We looked for a crystal among 13 crystals of space group Pm that contain nitrogen whose band gap is 1.544 eV, within 0.080 eV, calculating one candidate at a time using mBJ in VASP 6.6.1. The geometries used here come from an earlier relaxation with PBE, not with the method that produced the tabulated values.

For each candidate the mean atomic mass is already known. It is listed here.

```
candidate     mean atomic mass (u)
AlIn3N4                      53.43
Al4GaInN6                    31.38
Si3GeSn2N8                   36.17
ScAl2GaN4                    28.08
ScGa3In4N8                   51.59
ZrSi2GeSn2N8                 40.68
AlGaIn2N4                    47.80
HfSi2Ge3N8                   40.33
ScAlGa2N4                    33.43
Hf2Si3GeN8                   44.71
ScAlGaInN4                   39.06
YGa2BN4                      36.90
HfSi3GeSnN8                  40.44
```

Earlier results for crystals of space group Pm that contain nitrogen show that those with a higher mean atomic mass mostly have a smaller band gap. This guides the choice of the next candidate.

A first calculation for HfSi3GeSnN8 yields a band gap of 3.000 eV.

The result lies above the target. We therefore moved to a higher mean atomic mass and tried AlIn3N4 (53.43 u), which gives 1.295 eV.

A straight-line estimate through the last two results lands at a mean atomic mass of about 51.53 u. Since ScGa3In4N8, at 51.59 u, is closest among the rest, it was run next and gave 1.546 eV.

So this is the crystal we were after, and no further candidates need checking.